### Finding the biaxial strain in the (001) plane that gives LiAlO2 (P4_12_12) a chosen effective hole mass

The task is to find the biaxial strain in the (001) plane at which LiAlO2 (P4_12_12) has an effective hole mass of 2.44 mₑ, give or take 0.01 mₑ. We use PBEsol in VASP and try one setting after another. Only -1.6, -0.8, 0, +0.8 and +1.6 % are available as settings for the runs, and any answer must be chosen from among them.

We begin with a first run at 0 %, which gives 2.51 mₑ. So far the result is too high. With only one point we do not know which way the setting should move, so a second run at +1.6 % follows, giving 2.56 mₑ.

If we draw a straight line through the two most recent results, it meets the target near −2.24 %. We therefore run at −1.6 %, the closest available setting, and get 2.44 mₑ. The result lies within the tolerance, which means the search is finished. Reaching 2.44 mₑ took three runs.